Using Stillinger-Weber in LAMMPS, we calculate the volume per atom of 16 crystals that contain selenium one by one until a value of 21.405 Å³, within 0.200 Å³, is found. The following table gives the mean atomic mass, which is known for all candidates.

```
candidate     structure  mean atomic mass (u)
Cd4TeSe2S         P-42m                  95.9
Zn4Cd4TeSeS6       Fmm2                  69.4
Zn3CdSe2S2          R3m                  66.3
ZnCd2HgSe4        P-4m2                 100.8
Zn2SeS             P3m1                  60.4
Zn5Se2S3             Cm                  58.1
Zn4TeSe2S            Cm                  72.4
Zn6Te5Se             C2                  92.4
Zn4TeSeS2          Amm2                  66.5
ZnHgSe2              Cm                 106.0
Zn2SeS             Ima2                  60.4
Zn4TeSe3           Amm2                  78.3
Zn3HgSe4            R3m                  89.1
Zn3CdTe2SeS        Pmm2                  84.3
Zn3Cd3Se2S4        P3m1                  68.3
Cd6Se5S            P3m1                  91.8
```

Earlier results for crystals that contain selenium show that those with a higher mean atomic mass mostly have a larger volume per atom. This tendency guides the choice among the candidates.

We start with Zn4TeSe3, which gives 24.325 Å³.

This is too high, so a crystal with a lower mean atomic mass comes next: Zn5Se2S3, whose mean atomic mass is 58.1 u. It gives 21.191 Å³.

Since the result is too low, the next candidate should have a higher mean atomic mass. We choose Zn2SeS (P3m1), with 60.4 u, and obtain 21.425 Å³.

The search thus ends with this crystal, which meets the target within the tolerance.